Search over biaxial strain in the (001) plane for a chosen strain normal to the plane of K2Te (antifluorite)

The target was a strain normal to the plane of -1.665 % for K2Te (antifluorite), within 0.200 %, reached by varying the biaxial strain in the (001) plane. The calculations used r2SCAN in VASP. Runs were possible only at -2, -1, +1 and +2 %.

Run 1 was made at -2 % and gave 1.616 %. The last value came out too high. As a crystal that is stretched in a plane usually gets thinner across it, the appropriate side was clear, and +1 % produced -0.780 %. The last two results, joined by a straight line, pointed to about +2.1 %. The nearest setting was +2 %, which gave -1.532 %. The tolerance was met at this point, and the search for -1.665 % was complete.

All runs described above are listed below in the order in which they were made.

| strain (%) | normal strain (%) |
|---|---|
| -2 | 1.616 |
| 1 | -0.780 |
| 2 | -1.532 |